## Search over biaxial strain in the (111) plane for a wanted maximum zone-centre phonon frequency without LO shift of Cu3Pt (Cu3Au type)

Sought: the biaxial strain in the (111) plane at which Cu3Pt (Cu3Au type) has a maximum zone-centre phonon frequency without LO shift of 239.4 cm⁻¹, within 0.6 cm⁻¹. Calculations with PBEsol in Quantum ESPRESSO. Of all settings, only -0.75, 0, +0.75 and +1.5 % can be used for runs.

At 0 % the value is 242.0 cm⁻¹. The result is too high, but a single run does not give the direction. At -0.75 %: 250.6 cm⁻¹. Wrong direction. Next +0.75 %, on the other side: 241.6 cm⁻¹. Still short of the target after a step the right way. At +1.5 %, further on, the result is 239.2 cm⁻¹. The search is complete after four runs, as this result lies within tolerance.